For BN (wurtzite), we searched for the biaxial strain in the (11-20) plane at which the mean nearest-neighbour distance equals 1.5735 Å to within 0.0010 Å, using vdW-DF-cx as implemented in SIESTA 5.4.2. The setting can take only the values -1.6, -0.8, 0, +0.8 and +1.6 %, and no other values were available for the calculations.

Starting at 0 %, we obtain 1.5668 Å.

Our value is too low. We know that stretching a crystal usually moves its atoms apart, so the next setting to try is +1.6 %, and it yields 1.5735 Å.

This is within the tolerance of the target, and the search ends here.